The aim was a mean nearest-neighbour distance of 2.734 Å for CdTe (zinc blende), within 0.010 Å, by varying the share of Cd replaced by Zn. Calculations used PET-MAD-S 1.6 in UPET. Only 0, 25, 50, 75 and 100 % are available as settings for the runs.

At 50 %, the result is 2.705 Å.

The value falls short of the target. A second run at 0 % gives 2.838 Å.

Between 0 % and 50 % the result crosses the target, so the next setting is 25 %. It gives 2.729 Å.

The search stops here, since the result matches 2.734 Å within the tolerance.

An interpolation between the runs places exactly 2.734 Å at about 23.9 %.